At which share of Ga replaced by Al does the mean nearest-neighbour distance of Ga3InO6 (Cm) come to 1.8321 Å, within a tolerance of 0.0020 Å? This is established through calculations with PBE using VASP 6.6.1. Only the settings 0, 33.3, 66.7 and 100 % are accessible to calculation.

A first calculation is carried out at 0 % and returns 1.9096 Å. Because the initial run employed an extreme setting and its result exceeded the target, the search can continue in one direction only. The setting 66.7 % is taken next and yields 1.8397 Å. The direction of the last step was correct, but its size was insufficient, so a run at 100 %, beyond the previous setting, follows. It gives 1.8335 Å. This value lies within the tolerance, and the search concludes.

The following table summarizes all runs in the order in which they were performed.

```json
[
  {"share replaced (%)": 0, "mean nearest-neighbour distance (Å)": 1.9096},
  {"share replaced (%)": 66.7, "mean nearest-neighbour distance (Å)": 1.8397},
  {"share replaced (%)": 100, "mean nearest-neighbour distance (Å)": 1.8335}
]
```